The question is which of 12 crystals that contain cadmium has a formation energy of -1.73 eV/atom, within 0.06 eV/atom. The formation energy is calculated for one candidate at a time, with SevenNet-0 in SevenNet. Earlier calculations give the mean nearest-neighbour distance of each candidate. The table lists them.

| candidate | structure | mean nearest-neighbour distance (Å) |
|---|---|---|
| Ga2Cd4AgAuO8 | C2 | 2.0200 |
| CdPb3Te2S2 | Cmm2 | 2.9045 |
| HfCd2SnO6 | Cm | 2.0796 |
| ZnCd2Co6Si3 | Cmmm | 2.4217 |
| Al2Cd3O6 | R3m | 2.0454 |
| Cd3Te2Se | I4/mmm | 2.9275 |
| SrCaCd2O4 | P4/mmm | 2.3043 |
| Lu4CdNi | F-43m | 2.8886 |
| MgZn3Cd2O6 | C2 | 2.0399 |
| CsCdH3 | cubic perovskite | 2.3476 |
| Cd2Pd | I4/mcm | 2.8116 |
| Li2InCd | Heusler | 2.8964 |

Among crystals that contain cadmium, a larger mean nearest-neighbour distance mostly goes with a higher formation energy. Earlier results show this. We use it to choose the next candidate.

1. CdPb3Te2S2 is the first candidate. It gives a formation energy of -0.43 eV/atom.
2. Since the result is too high, the next candidate has a smaller mean nearest-neighbour distance. It is SrCaCd2O4, whose mean nearest-neighbour distance is 2.3043 Å. The calculation gives -1.76 eV/atom.

The result lies within the tolerance. So this is the crystal sought.